### Crystals that contain barium: identification of a crystal with a specified band gap

Which of 13 crystals that contain barium has a band gap of 2.323 eV within 0.100 eV? To answer this, the band gap was calculated candidate by candidate using PBEsol in VASP. Structural relaxation was carried out beforehand with PBE.

Each candidate is listed below with its mean atomic mass, which was available before the search.

```
candidate            mean atomic mass (u)
BaSrTiRuO6 (F-43m)                     47
Ba2AuPtAs2 (P-6m2)                    136
BaCaHf2O6 (P4/mmm)                     63
BaCdBiF (P4/nmm)                      119
BaPdF4 (I4/mcm)                        53
BaSr3F8 (Pm-3m)                        46
Ba2CuSe3 (P-6)                         96
BaZr2SnO6 (I-42m)                      53
Ba3ZrSn2O9 (P-3m1)                     59
BaPbSO2 (P4/mmm)                       82
Ba2Cd2BiAsF2 (P4mm)                   103
Ba2SnS4 (Ama2)                         75
BaHf3O6 (R3m)                          77
```

For crystals that contain barium, earlier results indicate that the band gap tends to be smaller when the mean atomic mass is higher. This was used to select the next candidate. The first candidate is BaZr2SnO6, with a band gap of 2.656 eV. The value lies above the target. Ba3ZrSn2O9, whose mean atomic mass is higher at 59 u, was calculated next and gives 2.359 eV. This crystal meets the criterion, and the search stops here.